Among 12 crystals that contain indium, a crystal with a Debye temperature of 205 K, within 10 K, is sought. Candidates are calculated one after another with CHGNet 0.3.0, using the chgnet package.

The mean nearest-neighbour distance of each candidate is known from earlier calculations and is listed below.

```
candidate	structure	mean nearest-neighbour distance (Å)
InAlSb2	P3m1	2.748
NbVIn2O8	P2	1.929
ScIn3N4	R3m	2.161
InP	zinc blende	2.580
In6MoO12	R-3	2.051
Al3InP4	P-43m	2.407
MnIn2FeO6	P-6m2	2.029
InCuTe2	I-42d	2.665
Mn2InBiO6	R3	2.052
K2NaInF6	Fm-3m	2.315
GaInCu2W4O16	C2	1.921
InFe2BiO6	R3	2.056
```

Among crystals that contain indium, earlier results indicate that a larger mean nearest-neighbour distance mostly goes with a lower Debye temperature. The search uses this as a guide.

For InFe2BiO6, the first candidate, the result is 351 K. To bring the result down, a candidate with a larger mean nearest-neighbour distance is needed. The next calculation is for Al3InP4, with a mean nearest-neighbour distance of 2.407 Å, and gives 257 K. The straight line defined by the two most recent results reaches the target at a mean nearest-neighbour distance near 2.601 Å. Accordingly, InP is calculated next, its mean nearest-neighbour distance of 2.580 Å being the closest among those left. The result is 209 K. This lies within the tolerance, and the crystal is accordingly the one being looked for.